Adjusting strain along the line at right angles to a shortest lattice vector under uniaxial stress to reach a target electron affinity for WMoSe4 (single layer)

PBE calculations in PySCF 2.15.1 are used to find the strain along the line at right angles to a shortest lattice vector under uniaxial stress at which WMoSe4 (single layer) has an electron affinity of 3.59 eV, to within 0.01 eV. All geometries come from a prior relaxation with PBEsol. Calculations can be done at 0, +1.2, +2.4 and +3.6 % only.

The first run, at 0 %, gives 3.54 eV. The first run used a setting at one end of the available range, and its value came out too low. Only settings on one side remain, so the next run uses +2.4 %. It gives 3.65 eV. The last two points put the target near +1.1 % on a straight line. Run at +1.2 %, the nearest available, gives 3.59 eV. Result at +1.2 %: 3.59 eV, which meets the target.